## Search among crystals of space group I4/mmm that contain molybdenum for a crystal with a given density of states near the Fermi level

The aim is to find, among 9 crystals of space group I4/mmm that contain molybdenum, a crystal whose density of states near the Fermi level is within 0.02 states/eV per atom of 0.93 states/eV per atom. Each candidate is calculated in turn with PBE in Quantum ESPRESSO. The volume per atom of each candidate, known from earlier calculations, is listed below.

| candidate | volume per atom (Å³) |
|---|---|
| RuMo4 | 15.61 |
| Hg2MoO4 | 15.27 |
| W4Mo | 16.04 |
| WMo4 | 16.24 |
| Sr2MoO4 | 14.27 |
| MoSi2 | 13.56 |
| MoGe2 | 15.36 |
| TiMo2 | 15.83 |
| TaW2Mo2 | 16.34 |

Since earlier results for crystals of space group I4/mmm that contain molybdenum show that a larger volume per atom mostly goes with a higher density of states near the Fermi level, the choice follows this trend. First, MoSi2 is calculated, giving 0.09 states/eV per atom. A larger volume per atom should raise the result, so WMo4 (16.24 Å³) is calculated next, giving 0.94 states/eV per atom. This crystal matches the target of 0.93 states/eV per atom within tolerance and is the one sought, found after two runs.